The biaxial strain in the (001) plane at which Al5Ni (C2/m) reaches a target mean nearest-neighbour distance

At which biaxial strain in the (001) plane does the mean nearest-neighbour distance of Al5Ni (C2/m) come to 2.695 Å, within 0.002 Å? Calculations with PET-OMat-S in UPET are used to answer this. Calculations are available only at the following settings: 0, +1.5, +3 and +4.5 %.

The search begins at +1.5 %, which gives 2.704 Å. The value is too high. As a single run gives no direction, a second is made at +4.5 %, giving 2.676 Å. A linear estimate from the last two runs puts the target at about +2.5 %. The closest setting available is +3 %, and it gives 2.694 Å. As this falls within the tolerance, the search is complete.